### Worked exercise: setting the mean nearest-neighbour distance of AlInAsP (Pmm2) through the strain along [001] under uniaxial stress

For AlInAsP (Pmm2), the question was which strain along [001] under uniaxial stress would bring the mean nearest-neighbour distance to 2.479 Å, within 0.001 Å. Runs with PET-OMat-S in UPET were made to settle it. The available settings were -1.5, 0, +1.5 and +3 %, and no calculations were made between or beyond them.

We began at 0 % and obtained 2.475 Å.
The result so far was too low. Since stretching a crystal usually moves its atoms apart, the next run used +1.5 %, which gave 2.479 Å.
This fell within the tolerance, so the search was complete after two runs.